Looking through crystals of space group Fmm2 for a set value of band gap

We have 8 crystals of space group Fmm2 and want the one whose band gap is 1.17 eV, give or take 0.06 eV. Using PBEsol in VASP 6.6.1, we compute the band gap candidate by candidate. For reference, these are the volumes per atom of the candidates from earlier calculations.

| candidate | volume per atom (Å³) |
|---|---|
| Nb2CrWN4 | 9.903 |
| TiTa3Si2 | 15.632 |
| TiAl5AgW2 | 15.393 |
| Ta4C3N | 11.148 |
| Cs2Pt3Se2S2 | 27.508 |
| Li2VS2 | 16.521 |
| Na4Mg2SeS3 | 25.296 |
| Na3PSe2S2 | 22.331 |

Among crystals of space group Fmm2, a larger volume per atom mostly goes with a larger band gap, according to earlier results. That helps us pick the next candidate.

1. The first candidate, Ta4C3N, comes out at 0.00 eV.
2. That is too low, so next we take a crystal with a larger volume per atom: Li2VS2, whose volume per atom is 16.521 Å³. It gives 0.00 eV.
3. Below the target, so we choose Na4Mg2SeS3, whose volume per atom of 25.296 Å³ is larger, and obtain 2.56 eV.
4. By a linear estimate, the target should sit at a volume per atom near 20.531 Å³. So we try Na3PSe2S2, whose volume per atom of 22.331 Å³ is closest, and obtain 1.45 eV.

Let's close this search. Our rule and the runs so far tell us the right crystal should sit between 16.521 Å³ and 22.331 Å³ in volume per atom. There is no remaining candidate in that interval. Of everything we computed, Na3PSe2S2 came closest, with 1.45 eV.